The biaxial strain in the (0001) plane at which Ge3N4 (P6_3/m) reaches a chosen minimum direct gap

At which biaxial strain in the (0001) plane does the minimum direct gap of Ge3N4 (P6_3/m) reach 1.3 eV, within 0.1 eV? To answer this I ran calculations with PBEsol in VASP. Only the settings -1.2, 0, +1.2 and +2.4 % can be run, and no values in between.

The first run, at 0 %, gave 1.9 eV. The result is too high, but a single run cannot indicate the direction. A second run at +1.2 % gave 1.7 eV. Since the last step helped but did not go far enough, I continued to +2.4 %, which gave 1.4 eV. As this is within the tolerance, no further runs were needed. The search took three runs in total.

The following table summarises each run in turn, from first to last.

| strain (%) | minimum direct gap (eV) |
|---|---|
| 0 | 1.9 |
| 1.2 | 1.7 |
| 2.4 | 1.4 |